The biaxial strain in the (0001) plane at which SiC (P3m1) reaches a given density

At what biaxial strain in the (0001) plane does the density of SiC (P3m1) come to 3.104 g/cm³, within 0.010 g/cm³? This is answered by calculations with PBE, carried out in VASP 6.6.1. The data set contains runs for -2.4, -1.2, 0, +1.2 and +2.4 %, and for no other settings.

The search starts at −1.2 %, where the result is 3.242 g/cm³.

We know that stretching a crystal usually lowers its density. With the value so far too high, the next run is placed at +1.2 %. It gives 3.104 g/cm³.

That lies close enough to the target of 3.104 g/cm³, so no further runs are needed.